Using the unnamed code with PBEsol, we vary the pressure for Pt (fcc) until its volume per atom comes to 15.08 Å³, within 0.02 Å³. The setting can take the values -2, -1, 0, 3, 7, 30, 50, 75 and 100 GPa, and runs at intermediate settings are not possible.

The first run, at 0 GPa, gives 15.04 Å³. The current result is too low, and pressure lowers the volume per atom. The search accordingly continues with -1 GPa and obtains 15.09 Å³. That meets the target of 15.08 Å³ within the tolerance. The search ends after two runs. Between the calculated points, 15.08 Å³ itself would fall at roughly -0.80 GPa.